Identification of a crystal with a prescribed ionisation energy among films with (010) faces that contain oxygen

Calculations with PBE in GPAW are performed on one candidate at a time to find which of 11 films with (010) faces that contain oxygen has an ionisation energy of 4.6 eV, within 0.1 eV.

For each candidate, the band gap obtained in earlier calculations is given in the table below.

```
candidate       crystal structure    film  band gap (eV)
SiGeO4(010)                P2_1/c   6.6 Å           2.86
YTaO4(010)                   P2/c  16.6 Å           4.07
Ta2O5(010)                   Pmmn   6.6 Å           1.92
In2O3(010)                   Pbcn  11.2 Å           0.21
Ba2LaTaO6(010)               C2/m   9.2 Å           2.05
CaV2O6(010)                  C2/m   5.5 Å           2.76
Mg3CdO4(010)                   Cm   5.1 Å           1.93
Sr2ZnWO6(010)              P2_1/c  11.4 Å           2.18
Mg3ZnO4(010)                 C2/m   4.5 Å           0.66
HfO2(010)                  P2_1/c   7.8 Å           1.86
Ti2N2O(010)                Cmc2_1  12.1 Å           1.90
```

Among films with (010) faces that contain oxygen, a larger band gap has been found in earlier results to go mostly with a higher ionisation energy, and the selection was guided accordingly. For Mg3CdO4(010), the first crystal calculated, the ionisation energy comes out as 5.4 eV. This result is too high, so a crystal with a smaller band gap is taken next: HfO2(010), with a band gap of 1.86 eV. It gives 3.8 eV. This result is too low, so a crystal with a larger band gap is taken next: Ta2O5(010), with a band gap of 1.92 eV. It gives 5.6 eV. To lower the result, a crystal with a smaller band gap is selected: Ti2N2O(010) (1.90 eV). Its calculation yields 4.6 eV. The target of 4.6 eV is reached within the tolerance, and the search was completed after four runs with this crystal.